Goal: find the pressure at which the band gap of Na2HgO2 (I4/mmm) is 3.11 eV, give or take 0.02 eV. The calculations are done with HSE06@PBE in GPAW. All geometries were relaxed with PBEsol beforehand. Runs can only be done at the following settings: 0, 2.5, 5 and 7.5 GPa.

Starting at 2.5 GPa, we get 2.98 eV. The value is too low, but one run does not show the direction. We try 7.5 GPa next and get 2.77 eV. Drawing a straight line through the last two results puts the target near −0.6 GPa. We run the closest setting, 0 GPa, and get 3.11 eV. That lands within the tolerance, so we are done after three runs.